## Finding the thickness of a film with (10-11) faces that sets the ionisation energy of LiNbO3 (R-3)

The task is to find the thickness of a film with (10-11) faces at which LiNbO3 (R-3) has an ionisation energy of 7.691 eV, within 0.002 eV. Each trial is a rev-vdW-DF2 calculation in CP2K. All geometries were taken from earlier relaxations with PBE. The settings at which a run can be made are 4.3, 8.7, 13 and 17.3 Å, and none besides.

We begin at 17.3 Å and obtain 7.695 eV. The opening run, at an extreme setting, gave too high a value. That leaves settings on a single side. Next is 8.7 Å, with a result of 7.606 eV. The runs at 8.7 Å and 17.3 Å bracket the target. A run at 13 Å, inside that interval, yields 7.691 eV. This is within the tolerance, so the search stops here.